Search for the share of Ta replaced by Nb at which Ta3AlCo8 (C2/m) reaches a given lattice parameter c

Task: find the share of Ta replaced by Nb at which the lattice parameter c of Ta3AlCo8 (C2/m) reaches 6.7364 Å, within 0.0020 Å. Each run calculates the lattice parameter c with PBEsol in SIESTA. Calculations can be run at 0, 33.3, 66.7 and 100 % and at no other settings.

Run 1 at 100 %: 6.7481 Å. The value from the first run, made at an end of the range, is too high. The settings left all lie on one side. The next run uses 66.7 % and yields 6.7437 Å. Drawing a straight line through the last two runs puts the target at about 11 %. The run at 0 %, nearest to it, gives 6.7314 Å. From a straight line through the last two results, the target lies near 27 %. At 33.3 %, the closest available setting, the result is 6.7408 Å. Neither of the neighbouring settings 0 % and 33.3 % gives a result within the tolerance, although 6.7364 Å lies between their results. The nearer result is that of 33.3 %, 6.7408 Å. The target would be reached at about 18 % on a straight line between them.